**Selection of crystals that contain carbon by density**

The question addressed here is which of 14 crystals that contain carbon has a density of 3.49 g/cm³, within 0.30 g/cm³. The density is calculated for one candidate at a time with PBE in the unnamed code. Each candidate's mean atomic mass has been determined previously and is shown below.

| candidate | mean atomic mass (u) |
|---|---|
| Ni3AgC (Pm-3m) | 59 |
| Ti4C3 (P6/mmm) | 33 |
| GaAuC2N2 (C2/m) | 53 |
| SbC (Pnma) | 67 |
| Si4C3 (P3m1) | 21 |
| CaC4O4 (I4_1/amd) | 17 |
| K2YZnC6N6 (Fm-3m) | 24 |
| Al2C3 (P-6m2) | 18 |
| Rh2C3 (P-3m1) | 48 |
| Rb2AuPtC6N6 (Fm-3m) | 45 |
| ZrC (Pm) | 52 |
| Hf5C3 (P6/mmm) | 116 |
| Cd2C (P6/mmm) | 79 |
| Ti6C (P6/mmm) | 43 |

Among crystals that contain carbon, previous calculations indicate that a higher mean atomic mass generally accompanies a higher density. The search is directed accordingly. Starting with Si4C3, the calculated density amounts to 3.07 g/cm³. This result is too low, so a crystal with a higher mean atomic mass is taken next: K2YZnC6N6, whose mean atomic mass is 24 u. It gives 1.71 g/cm³. The result for K2YZnC6N6 moved away from the target, contrary to the rule of thumb, which shows that the mean atomic mass does not determine the outcome alone. The search continues nonetheless. As the result is too low, Ti6C is chosen next, its mean atomic mass of 43 u being higher. It produces 3.93 g/cm³. Because this value is above the target, the next calculation concerns Ti4C3, whose mean atomic mass is lower, at 33 u. It returns 3.33 g/cm³. The result matches the target of 3.49 g/cm³, so this crystal is the one sought, found after four runs.